At which thickness of a film with (10-10) faces does the density of states near the Fermi level of NbMo2 (P-3m1) come to 0.77 states/eV per atom, within 0.02 states/eV per atom? We answer this with r2SCAN calculations in GPAW. Calculations are available only at 3.9, 7.7, 11.6 and 15.5 Å.

The calculation at 15.5 Å, the starting point, gives 0.68 states/eV per atom.

At the extreme setting the first result was too low, which leaves settings on one side only. The next run, at 7.7 Å, gave 0.78 states/eV per atom. The target of 0.77 states/eV per atom is thus met within the tolerance, and the search stops here.